The aim is the strain along [100] under uniaxial stress at which AlGaIn2N4 (Cm) has a density of 5.939 g/cm³, to within 0.006 g/cm³. Calculations use PBE in VASP. Only the settings -2, -1, 0, +1 and +2 % are available for calculation, and no values in between can be run.

Starting at +1 %, the result is 5.859 g/cm³. It is known that stretching a crystal usually lowers its density. Because the current value is too low, the next run used 0 % and obtained 5.886 g/cm³.

A linear estimate puts the target at roughly -2.0 %, so the next run is at -2 %, the closest setting. It gives 5.942 g/cm³. This is within the tolerance. The search is complete after three runs.